Among 12 crystals that contain tantalum, the one with a formation energy of -1.2675 eV/atom, within 0.0700 eV/atom, was sought. The formation energy was calculated for one candidate at a time at the PBEsol level with the unnamed plane-wave code. The table below summarizes the mean atomic mass of the candidates, which was known prior to the search.

```json
[
  {"candidate": "MgTa3", "structure": "Pm-3n", "mean atomic mass (u)": 141.79},
  {"candidate": "TaAlCu2", "structure": "P4/mmm", "mean atomic mass (u)": 83.76},
  {"candidate": "TaNb3P4", "structure": "C2", "mean atomic mass (u)": 72.95},
  {"candidate": "TaW7", "structure": "Cmmm", "mean atomic mass (u)": 183.48},
  {"candidate": "Ta5RuW4", "structure": "P4/mmm", "mean atomic mass (u)": 174.12},
  {"candidate": "TaNbBi2", "structure": "Imm2", "mean atomic mass (u)": 172.95},
  {"candidate": "Ta3MoN4", "structure": "P-6m2", "mean atomic mass (u)": 86.85},
  {"candidate": "Ta2Be", "structure": "I4/mcm", "mean atomic mass (u)": 123.64},
  {"candidate": "ZrTi2TaN4", "structure": "C2/m", "mean atomic mass (u)": 52.99},
  {"candidate": "TaVN2", "structure": "Pmm2", "mean atomic mass (u)": 64.98},
  {"candidate": "TaAlCu", "structure": "Imma", "mean atomic mass (u)": 90.49},
  {"candidate": "TaMo2", "structure": "CdI2 type", "mean atomic mass (u)": 124.28}
]
```

The choice of the next candidate was based on earlier results for crystals that contain tantalum, according to which a higher mean atomic mass is mostly accompanied by a higher formation energy. A value of -0.1742 eV/atom was obtained for the first candidate, Ta5RuW4. The result lay above the target. Accordingly, a candidate with a lower mean atomic mass was selected, namely TaAlCu (90.49 u), which gave -0.2797 eV/atom. As the value was too high, ZrTi2TaN4 was taken next because of its lower mean atomic mass of 52.99 u. A value of -1.7039 eV/atom was obtained. Fitting a straight line to the last two results pointed to a mean atomic mass of about 64.48 u. Next was TaVN2, with 64.98 u, the nearest available. Result: -1.2961 eV/atom. This crystal is therefore the one that was sought, and the search was ended.